Out of 11 crystals of space group P3m1, which one has a density of 5.341 g/cm³ within 0.090 g/cm³? Candidates are calculated one at a time with PET-OMat-S+D3(BJ) in UPET to answer this. For all candidates the mean atomic mass is known in advance, as shown in the following table.

| candidate | mean atomic mass (u) |
|---|---|
| Zn2TeSe | 84.3 |
| Mg3HgSeS3 | 56.1 |
| SiC | 20.0 |
| HfTiSe2S2 | 74.7 |
| Al5GaN6 | 24.1 |
| MoTeSe | 100.8 |
| YScAlN3 | 33.8 |
| GaB2As3 | 52.7 |
| In2TeS | 97.3 |
| CdPbI4 | 137.9 |
| In3SbP2 | 88.0 |

The choice of candidates is guided by earlier results for crystals of space group P3m1, in which a higher mean atomic mass has mostly gone together with a higher density.

For the first candidate, YScAlN3, the calculated density is 4.996 g/cm³. That is too low, so the next candidate should have a mean atomic mass that is higher: GaB2As3, with 52.7 u. It gives 5.338 g/cm³. That matches the target of 5.341 g/cm³, and the search ends after two runs.